We looked for the pressure at which the lattice parameter c of Sr2HfSnO6 (C2/m) comes to 5.7116 Å, give or take 0.0060 Å. All runs were done with PBE in CP2K. We only have calculations at 0, 4, 8 and 12 GPa, so those are the settings to choose from.

At 0 GPa, the first result is 5.8256 Å. The value so far is too high. Since pressure usually shortens the lattice parameters, the next setting to try is 4 GPa, which gives 5.7835 Å. A linear estimate from the last two runs points to about 10.8 GPa. We use 12 GPa, the closest setting available, and get 5.7138 Å. It is within the tolerance, so the search is done after three runs.